Finding the crystal among crystals that contain sulfur with the wanted net spin moment per atom

Which of these 8 crystals that contain sulfur has a net spin moment per atom of 1.2 μB, within 0.1 μB? We calculate the net spin moment per atom one candidate at a time with LDA (VWN) in FLEUR. For the geometry, we relied on structures relaxed earlier with PBEsol.

From previous calculations we know the density of states near the Fermi level for every candidate. Here they are:

```
candidate         DOS within 0.2 eV of the Fermi level (states/eV per atom)
MnBiSeS (P3m1)                                                        0.757
MnReS4 (P2/m)                                                         0.378
MnMoSeS (P3m1)                                                        0.760
Co3PtGeS2 (R-3m)                                                      1.091
Mn2S3 (R-3c)                                                          0.644
MnS (rock salt)                                                       0.701
FeS (rock salt)                                                       1.523
VSnS4 (Cmmm)                                                          0.473
```

We lean on earlier results for crystals that contain sulfur, in which a higher density of states near the Fermi level mostly goes together with a larger net spin moment per atom.

Our first calculation, for MnMoSeS, gives 0.4 μB. The result is below the target, so the next pick has a higher density of states near the Fermi level. That is Co3PtGeS2, with 1.091 states/eV per atom, and it gives 0.3 μB. Contrary to the rule of thumb, Co3PtGeS2 took us further from the target. Clearly the density of states near the Fermi level doesn't decide everything, and the search goes on. To bring the value up to the target, we chose a crystal with a higher density of states near the Fermi level, namely FeS at 1.523 states/eV per atom. The result is 1.2 μB. That matches the target of 1.2 μB, so this crystal is our answer and the search is done.